## Search over strain along [001] under uniaxial stress for a set density of BaSrNiWO6 (F-43m)

Goal for BaSrNiWO6 (F-43m): find the strain along [001] under uniaxial stress that gives a density of 7.480 g/cm³, to within 0.005 g/cm³. Runs are done in VASP at the PBEsol level. The available settings are -1.6, -0.8, 0, +0.8 and +1.6 %, and no others can be run.

Run 1, at 0 %, yields 7.504 g/cm³.

So far the value is too high. Known from physics: stretching a crystal usually lowers its density. Next run uses +1.6 % and gives 7.452 g/cm³.

Drawing a straight line through the two latest results points to roughly +0.74 %. At +0.8 %, the nearest setting, the value is 7.478 g/cm³.

Target reached, and the search ends after three runs.